A screen of crystals that contain manganese for a given volume per atom

Target: a volume per atom of 27.12 Å³ ± 0.80 Å³, sought among 12 crystals that contain manganese. Each candidate is a separate LDA calculation in CP2K. The candidates and their previously known mean atomic mass are listed here.

```
candidate,mean atomic mass (u)
MnCdTeSe (R3m),93
Mn2SbAs (P-6m2),77
MnMoH (P3m1),51
MnO2 (Pnnm),29
MnAs (rock salt),65
MnO2 (P4_2/mnm),29
MgMn3Se4 (P-4m2),63
MnCdSe2 (R-3m),81
MnGaCo2 (Heusler),61
MnBi2Te4 (R-3m),140
Mn5FeGe2 (Amm2),59
Mn2CoNiP2 (Pmn2_1),48
```

Among crystals that contain manganese, a higher mean atomic mass has mostly gone with a larger volume per atom in earlier results. The search used this as a guide.

MnBi2Te4 is calculated first and gives 30.07 Å³. The value is above the target, so MnCdTeSe is chosen for its lower mean atomic mass of 93 u. Its result is 28.24 Å³. With the result too high, the next choice is MnCdSe2, which has a lower mean atomic mass (81 u). The calculation gives 20.14 Å³. The search was closed at this point. Its rule, together with the values found so far, narrows the mean atomic mass of the crystal sought to between 81 u and 93 u. None of the candidates still untried lies within that range, and the closest result remains MnCdTeSe's, at 28.24 Å³.